Target: a minimum direct gap of 2.12 eV for GeS2 (single layer), within 0.01 eV. Setting varied: strain along the line at right angles to a shortest lattice vector under uniaxial stress. Method: r2SCAN in VASP 6.6.1. For this question, the choice is limited to -1.5, 0, +1.5 and +3 %, since those are the only settings at which runs are possible.

At 0 %, the result is 2.10 eV.

That is too low, and a single run does not tell us which way to move. A second run at -1.5 % gives 2.12 eV. This falls inside the tolerance, so no further runs are needed. In total the search took two runs.